The target is a lattice parameter c of 4.051 Å for TaVCo6 (P-6m2), within 0.003 Å, and the setting to find is the pressure. The runs used r2SCAN in VASP. The available settings for runs are 0, 4, 8 and 12 GPa, and no others.

I started at 4 GPa, which gives 4.033 Å. The value so far is too low. Since pressure usually shortens the lattice parameters, the next run was 0 GPa, which gave 4.052 Å. That is within the tolerance of the target, so the search ends here. Exactly 4.051 Å would correspond to about 0.21 GPa, by interpolation between the runs.